# Matching a target density among crystals that contain indium

Target: a density of 5.167 g/cm³, within 0.070 g/cm³. Candidates: 9 crystals that contain indium. Method: r2SCAN+D3(BJ) in VASP 6.6.1, one calculation per candidate. The table below gives the known mean atomic mass of each candidate.

```
candidate         mean atomic mass (u)
InSbSe (Pm)                     105.18
InBr3 (P2_1/c)                   88.63
InAlSb2 (P-4m2)                  96.33
InGeTe3 (P-31m)                 114.05
BaIn2AuGe (I4mm)                127.31
Al3InSb4 (P-43m)                 85.35
In8Se5S3 (Cm)                    88.10
InBAsP (R3m)                     57.88
AlInP2 (P-4m2)                   50.94
```

Earlier results for crystals that contain indium show that those with a higher mean atomic mass mostly have a higher density, which helps guide the choice.

The first candidate is InAlSb2, with a density of 5.041 g/cm³.

Below target. Next is InSbSe, chosen for its higher mean atomic mass (105.18 u), and it gives 5.215 g/cm³.

That is a match, which ends the search after two runs.